For KHf2BiO6 (Amm2), the pressure giving a lattice parameter b of 5.6108 Å, within 0.0070 Å, was sought. The runs used PBEsol in VASP. Runs were available for 0, 5, 10 and 15 GPa, and only for these.

The first run, at 0 GPa, gave 5.7487 Å.

The result up to this point was too high, and pressure usually shortens the lattice parameters. The search accordingly moved to 5 GPa, where the value was 5.6970 Å.

A linear estimate from the last two runs put the target at about 13.3 GPa. The run was made at 15 GPa, the closest setting available, and gave 5.6135 Å.

Since this met the target within the tolerance, the search was complete after three runs.